**Finding the strain along [001] under uniaxial stress that gives Sc2InN3 (C2/m) the mean nearest-neighbour distance we want**

The question here is at which strain along [001] under uniaxial stress the mean nearest-neighbour distance of Sc2InN3 (C2/m) reaches 2.2357 Å, within 0.0007 Å. We'll answer it with PBEsol calculations in VASP. We can only run it at -1.5, -0.75, 0, +0.75 and +1.5 %, so those are the settings to pick from.

Our first run is at -1.5 %, and it comes out at 2.2241 Å. So far the result is too low. The physics helps here: stretching a crystal usually moves its atoms apart. Following that, we pick -0.75 %, which comes out at 2.2296 Å. A linear estimate based on the last two runs says about +0.08 %. The nearest setting we have is 0 %, giving 2.2339 Å. Right direction, not enough. Next we try +0.75 %, further along, and get 2.2361 Å. That lands inside the tolerance around the target of 2.2357 Å, so we stop. Between the runs, exactly 2.2357 Å would fall at approximately +0.614 %, by interpolation.

The table below lists every run described so far, in the order it was made.

```
strain (%)  mean nearest-neighbour distance (Å)
-1.5                                     2.2241
-0.75                                    2.2296
0                                        2.2339
0.75                                     2.2361
```